# Finding the biaxial strain in the (111) plane that gives Sc3InN4 (P-43m) a target minimum direct gap

Calculations with rev-vdW-DF2 in CP2K are used to find at which biaxial strain in the (111) plane the minimum direct gap of Sc3InN4 (P-43m) comes to 2.109 eV, within 0.004 eV. Before these calculations, all structures had been relaxed with PBE. The available settings are -1, -0.5, 0, +0.5 and +1 %. No other settings can be run.

We start at 0 %. The result is 2.141 eV. This lies above the target. A second setting, -1 %, is tried to find the direction. The result is 2.162 eV. A straight line through the last two runs reaches the target at about +1.52 %. The nearest available setting is +1 %. It gives 2.082 eV. From a straight line through the last two points, the target lies at about +0.32 %. The run at +0.5 % gives 2.111 eV. That is close enough to 2.109 eV. No further runs are needed.